Screening of crystals that contain yttrium for a target longitudinal speed of sound

This section describes a search among 10 crystals that contain yttrium for a longitudinal speed of sound of 8.5 km/s (tolerance 0.2 km/s). Candidates were calculated sequentially with PET-MAD-S 1.6 in UPET 0.3.1. Each candidate's mean nearest-neighbour distance is already known from earlier calculations, and the values are tabulated as follows.

<table>
<tr><th>candidate</th><th>structure</th><th>mean nearest-neighbour distance (Å)</th></tr>
<tr><td>LaYP2</td><td>P4/mmm</td><td>2.94</td></tr>
<tr><td>La2YCd3</td><td>P-3m1</td><td>3.29</td></tr>
<tr><td>YAl2InN4</td><td>P3m1</td><td>1.96</td></tr>
<tr><td>YSc3Al2N6</td><td>Pm</td><td>2.03</td></tr>
<tr><td>YSc4N5</td><td>I4/m</td><td>2.21</td></tr>
<tr><td>YSc4AlN6</td><td>C2/m</td><td>2.20</td></tr>
<tr><td>Y3Sc3AlN7</td><td>Cm</td><td>2.20</td></tr>
<tr><td>YHg</td><td>CsCl type</td><td>3.22</td></tr>
<tr><td>YN</td><td>rock salt</td><td>2.45</td></tr>
<tr><td>YSc2N3</td><td>Immm</td><td>2.26</td></tr>
</table>

Previous results for crystals that contain yttrium show a general tendency for the longitudinal speed of sound to be lower when the mean nearest-neighbour distance is larger, and candidates were chosen with this in mind. For YN, taken first, the result is 7.3 km/s. The value lies below the target. The next candidate, YSc4AlN6, has a smaller mean nearest-neighbour distance of 2.20 Å and yields 9.1 km/s. The last two results, connected by a straight line, point to a mean nearest-neighbour distance of around 2.28 Å. Of those remaining, YSc2N3 lies nearest at 2.26 Å and yields 8.6 km/s. This is the crystal sought, identified after three runs.